Tuning GaInSeS (P-6m2) to a chosen minimum direct gap by varying the strain along [1-100] under uniaxial stress

For GaInSeS (P-6m2), we look for the strain along [1-100] under uniaxial stress at which the minimum direct gap comes to 1.060 eV within 0.010 eV. All runs use rSCAN and are done in GPAW. Structural relaxation was done in a separate step with PBE+D3(BJ), ahead of these calculations. Runs can be done at -3, -2, -1 and 0 %, but not at any setting in between or beyond.

Our starting point is 0 %, which gives 0.980 eV.

Starting at one end of the range gave a value below what we want. From here the search can only go one way, so we try -1 %. The result is 1.058 eV.

This lies within the tolerance, and we stop here after two runs.